## A target lattice parameter c for Na2S (P6_3/mmc) and the pressure that yields it

At which pressure does the lattice parameter c of Na2S (P6_3/mmc) reach 6.0405 Å, within 0.0300 Å? We answer this with calculations using CHGNet 0.3.0 in the chgnet package. The runs are limited to 0, 2, 4 and 8 GPa.

A first run at 8 GPa gives 5.8068 Å. The last result was too low. The next step follows from the fact that pressure usually shortens the lattice parameters. We therefore try 2 GPa. The run gives 6.1233 Å. The last two runs give a linear estimate of about 3.6 GPa. The nearest available setting is 4 GPa. There we get 5.9928 Å. The search ends without a match. The results for 2 GPa and 4 GPa lie on either side of 6.0405 Å. Both miss the tolerance. We report 4 GPa, with 5.9928 Å, as the closest. Between the two results, a straight line reaches 6.0405 Å at about 3.3 GPa.